To find the pressure at which Ge9Sn (Imm2) attains a lattice parameter c of 5.67 Å, within 0.01 Å, we performed a series of PBE+D3 calculations with CP2K 2026.2. Since runs are possible only at 0, 2, 4 and 6 GPa, the answer is restricted to these values.

The search started from 0 GPa, which gives a value of 5.85 Å. It is known that pressure usually shortens the lattice parameters. As the current result was too high, this pointed to 4 GPa as the next setting, and the run there gave 5.73 Å. Drawing a straight line through the last two points suggests that the target is reached at roughly 6.0 GPa. At the nearest available setting, 6 GPa, the calculation yields 5.68 Å. This value lies within the tolerance, so the search was complete after three runs.